The question is which of 9 crystals of space group P-3m1 that contain oxygen has a mean nearest-neighbour distance of 2.031 Å, within 0.007 Å. The mean nearest-neighbour distance is calculated with SevenNet-l3i5 in SevenNet 0.13.0, for one candidate at a time. The mean atomic mass is already known for all candidates. It is given in the table below.

| candidate | mean atomic mass (u) |
|---|---|
| LaYFe2O6 | 43.5 |
| Sr3ZrSn2O9 | 49.0 |
| Na2AlGaO4 | 25.8 |
| AlGaIn2O4 | 48.8 |
| GaInBi2O6 | 69.8 |
| Hf2TiO6 | 55.6 |
| CsCu3O2 | 59.3 |
| Ba3TiNb2O9 | 52.6 |
| K3Ta2NbO9 | 47.7 |

Earlier results for crystals of space group P-3m1 that contain oxygen show that those with a higher mean atomic mass mostly have a larger mean nearest-neighbour distance. This guides the choice. The first candidate is Hf2TiO6. Its mean nearest-neighbour distance comes out as 2.129 Å. Since this is too high, LaYFe2O6 is chosen next. Its mean atomic mass, 43.5 u, is lower. It gives 2.044 Å. The value is too high. So the search moves to a lower mean atomic mass. The next candidate is Na2AlGaO4 (25.8 u), which gives 2.028 Å. So this crystal meets the target of 2.031 Å. The search stops.